**Among point defects in crystals that contain arsenic: which crystal has the change in volume per atom we need**

We have 10 point defects in crystals that contain arsenic to choose from. We want one with a change in volume per atom of 0.76 %, give or take 0.10 %. Each candidate is calculated in turn with PBE in VASP. The table below lists the distance to the site's neighbours for every candidate, taken from earlier calculations.

```
candidate    crystal structure                                                             defect  mean distance to neighbours (Å)
Ga8Sb3As2P3                 Pm                                         Se-doped, cell of 32 atoms                            2.640
AlGaInAs3                 P3m1                                         Mg-doped, cell of 24 atoms                            2.577
Na2Re2AsP                 P4mm  Te-doped, +3% biaxial strain in the (001) plane, cell of 24 atoms                            2.695
SrPd2As2                I4/mmm                                                             10% Ag                            2.676
Li2Mg3As2S              P4/mmm                                          P-doped, cell of 32 atoms                            2.569
Tl3AsSe3                   R3m                                          I-doped, cell of 28 atoms                            3.453
RbLaAl2As2                  Pm                                         Sn-doped, cell of 24 atoms                            2.836
In3AsP2                   P3m1                                         Zn-doped, cell of 24 atoms                            2.467
Nb3AsP2                     C2                                                             25% Si                            2.600
In7As2P5                   R3m                                                           6.67% Sn                            2.770
```

We can lean on earlier results for point defects in crystals that contain arsenic. In those, crystals with a larger distance to the site's neighbours mostly had a larger change in volume per atom. The choice follows this trend. First up is Zn-doped In3AsP2, with a change in volume per atom of −2.42 %. The result is too low. We move to a larger distance to the site's neighbours and take Sn-doped RbLaAl2As2 (2.836 Å). It gives 1.12 %. From the last two results, a straight line points to a distance to the site's neighbours of roughly 2.798 Å. We take In7As2P5 with 6.67% Sn, with 2.770 Å, as the closest. It gives 1.54 %. The result for In7As2P5 with 6.67% Sn moved away from the target. That goes against the rule of thumb. So the distance to the site's neighbours is not all that counts. The search goes on. We are above the target. So we look for a smaller distance to the site's neighbours. Nb3AsP2 with 25% Si, at 2.600 Å, gives 1.14 %. Too high. The next candidate should have a smaller distance to the site's neighbours. We choose P-doped Li2Mg3As2S, whose distance to the site's neighbours is 2.569 Å, and get 0.83 %. This is the crystal we were looking for.